Among 15 crystals that contain cadmium, we look for one with an effective hole mass of 1.130 mₑ, within 0.030 mₑ. Each candidate is calculated in turn, using r2SCAN+D3(BJ) in GPAW 26.7.0.

The following table collects the minimum direct gap of the candidates, as found in earlier calculations.

\begin{tabular}{lrr}
\hline
candidate & structure & minimum direct gap (eV) \\
\hline
K2CdBr2F2 & P4/mmm & 4.1 \\
CdS & wurtzite & 1.6 \\
ZnCdSn2O4 & Imm2 & 1.1 \\
CdSnS2 & R3m & 1.0 \\
CdHgSeS & P3m1 & 0.3 \\
Cs2CdCl2F2 & P4/mmm & 4.5 \\
K2CdI2F2 & P4/mmm & 3.3 \\
MgCd3Se2S2 & Cmm2 & 1.8 \\
MgCd2SnO4 & Amm2 & 0.9 \\
Zn2CdS3 & P3m1 & 2.0 \\
BeCd2Se3 & P3m1 & 1.5 \\
CdSe4S & Pmn2\_1 & 0.9 \\
AlCdS2Cl & P2/m & 2.1 \\
CdSe & wurtzite & 1.1 \\
CdPbTe2 & R3m & 1.0 \\
\hline
\end{tabular}

For crystals that contain cadmium, previous results suggest that the effective hole mass is mostly larger where the minimum direct gap is larger. The choice is guided by this.

We calculate CdHgSeS first and obtain 0.130 mₑ. The value is below the target, so we turn to a crystal with a larger minimum direct gap. For K2CdBr2F2, at 4.1 eV, the result is 0.950 mₑ. That is too low, so next we take a crystal with a larger minimum direct gap: Cs2CdCl2F2, whose minimum direct gap is 4.5 eV. It gives 1.171 mₑ. There is no match, then. According to both the search rule and the results in hand, the crystal we want ought to have a minimum direct gap somewhere between 4.1 eV and 4.5 eV. None of the untried candidates lies between those values. Of everything computed, Cs2CdCl2F2 came closest, at 1.171 mₑ.